Using the unnamed code with PBEsol, we search for the biaxial strain in the (10-10) plane at which MoSiC2 (P3m1) has a density of 5.147 g/cm³, to within 0.010 g/cm³. Runs can be done at 0, +1, +2 and +3 %, but not at any setting in between or beyond.

The first run, at 0 %, gives 5.355 g/cm³.

The current result is too high. Given that stretching a crystal usually lowers its density, the setting +2 % is the sensible next step, and it yields 5.219 g/cm³.

Drawing a straight line through the last two points puts the target near +3.1 %, so we run at +3 %, the closest setting available, and get 5.149 g/cm³.

This result is close enough, so no further runs are needed.